Which of 13 crystals that contain oxygen has a density of 6.269 g/cm³, within 0.200 g/cm³? The density is calculated with SG4 in VASP 6.6.1, one candidate at a time.

For guidance, the mean atomic mass of each candidate is given here.

```
candidate          structure  mean atomic mass (u)
SrBiAsO6                P312                    52
Mg2AlGa3O8              R-3m                    29
BaSnO3      cubic perovskite                    61
SrSiO3      cubic perovskite                    33
SrBi2O6                P-31m                    67
Ba2Cu2O3                C2/m                    64
GeO2                  P3_121                    35
SrGeO3      cubic perovskite                    42
SrSnO3      cubic perovskite                    51
LaLuO3                  Pnma                    72
MgGa2O4               spinel                    33
SiO2                   I-42d                    20
YBi3Se2O4               Amm2                    94
```

In earlier results for crystals that contain oxygen, those with a higher mean atomic mass mostly have a higher density. The choice of candidate follows this trend.

The first run, on MgGa2O4, yields 5.178 g/cm³. This is too low, so the next candidate has a higher mean atomic mass: SrGeO3, at 42 u. It gives 6.270 g/cm³. The search ends here. This crystal meets the target of 6.269 g/cm³.